### Finding the biaxial strain in the (10-10) plane that gives Si (P6_3/mmc) a chosen maximum zone-centre phonon frequency without LO shift

We ask at which biaxial strain in the (10-10) plane the maximum zone-centre phonon frequency without LO shift of Si (P6_3/mmc) reaches 498.86 cm⁻¹ within 0.70 cm⁻¹, and answer this with PBEsol calculations in GPAW 26.7.0. We compute this quantity only at -1, -0.5, 0, +0.5 and +1 %.

The first run, at +0.5 %, gives 501.06 cm⁻¹. Being too high, this result needs a second run to indicate the direction. At 0 %, we obtain 504.05 cm⁻¹. Drawing a straight line through the two latest results places the target at about +0.87 %. At the nearest setting, +1 %, we find 498.61 cm⁻¹. With this value inside the tolerance around the target of 498.86 cm⁻¹, the search concludes.